The question is at which biaxial strain in the (100) plane the minimum direct gap of Si9Ge3N16 (P1) reaches 4.720 eV, within 0.020 eV. Calculations with r2SCAN in the unnamed code answer it. Calculations can be performed at -1.5, -1, -0.5 and 0 % and at no other setting.

The search starts at -1 %. The result is 4.838 eV. The result lies above the target. The direction of change is not yet known. A second run follows at -1.5 %. It gives 4.931 eV.

The last two results define a straight line. It meets the target near -0.37 %. The next run is at -0.5 %, the nearest available setting, and gives 4.733 eV. The condition is fulfilled. No further runs are needed.